Biaxial strain in the (010) plane as a control parameter for the mean nearest-neighbour distance of KFeCl3 (Pnma)

The mean nearest-neighbour distance of KFeCl3 (Pnma) was calculated with GPAW at the PBEsol level for several values of the biaxial strain in the (010) plane, until a value of 2.561 Å was reached within 0.001 Å. No runs are possible at settings other than -1.5, -0.75, 0, +0.75 and +1.5 %.

The search was started at 0 %, where 2.549 Å was found. The value obtained so far was too low. Since stretching a crystal usually moves its atoms apart, the search moved to +0.75 %, which gave 2.555 Å. A linear estimate from the previous two runs suggests +1.50 %. Accordingly, +1.5 % was chosen as the nearest available setting, yielding 2.560 Å. Agreement within the tolerance was thereby reached after three runs, and the search was ended.